Here the goal is a longitudinal speed of sound of 4.672 km/s, to within 0.200 km/s, among 10 crystals of two elements. I did the calculations one by one with AM05 in SIESTA 5.4.2. From earlier calculations I already had the mean nearest-neighbour distance of each candidate:

| candidate | structure | mean nearest-neighbour distance (Å) |
|---|---|---|
| NiCu2 | fluorite | 2.33 |
| GaP | zinc blende | 2.37 |
| TiO | Pm-3m | 2.02 |
| LiAg7 | Fm-3m | 2.86 |
| MoN2 | P6_3/mmc | 1.62 |
| InSb | zinc blende | 2.84 |
| NaSn3 | Cu3Au type | 3.33 |
| LiGa | Fd-3m | 2.68 |
| AgBr | zinc blende | 2.70 |
| KCl | rock salt | 3.18 |

Earlier results for crystals of two elements suggest that the longitudinal speed of sound is mostly lower when the mean nearest-neighbour distance is larger. That guided my choice.

I began with MoN2. Its longitudinal speed of sound comes out at 9.333 km/s. Since the value is too high, the next choice is AgBr, whose mean nearest-neighbour distance is larger at 2.70 Å. The result is 2.708 km/s. Fitting a straight line to the last two results, the target should be at a mean nearest-neighbour distance of roughly 2.38 Å. The closest remaining candidate is GaP (2.37 Å), which gives 6.162 km/s. A straight line through the last two results puts the target at a mean nearest-neighbour distance of about 2.51 Å. Of the candidates left, LiGa comes nearest with 2.68 Å, and it gives 4.679 km/s. This is the one, and the search ends here.